## Finding the biaxial strain in the (0001) plane that gives Si2Ge7Sn (R3m) a target mean nearest-neighbour distance

Using PBE in VASP 6.6.1, we seek the biaxial strain in the (0001) plane for which the mean nearest-neighbour distance of Si2Ge7Sn (R3m) comes to 2.4792 Å, allowing a tolerance of 0.0006 Å. Only the settings 0, +0.75, +1.5 and +2.25 % were available for the calculations, and any answer must be drawn from them.

The search opens with a run at 0 %, which gives 2.4756 Å. The value so far was too low. Because stretching a crystal usually moves its atoms apart, the next run used +1.5 %, which gave 2.4830 Å. Following a linear estimate of about +0.73 % from the last two runs, we take the closest available setting, +0.75 %, which gives 2.4795 Å. That is close enough to the target of 2.4792 Å, and the search is complete after three runs.